# Using strain along [100] under uniaxial stress to adjust the minimum direct gap of SiGeO4 (Cmmm)

The goal is a minimum direct gap of 4.29 eV for SiGeO4 (Cmmm), with a tolerance of 0.01 eV. We vary the strain along [100] under uniaxial stress and calculate each case with HSE03 in the unnamed code. Before these calculations, each structure had been relaxed with PBE. Not every setting can be computed. The runs are limited to -2.4, -1.2, 0, +1.2 and +2.4 %.

The first run, at 0 %, gives 4.41 eV. We are above the target so far. To learn which way to go, we calculate at -1.2 % as well, which gives 4.47 eV.

A linear estimate from the last two runs puts the target at about +2.4 %. The closest setting we can use is +2.4 %, and it gives 4.29 eV. This is within the tolerance of the target, so the search ends after three runs.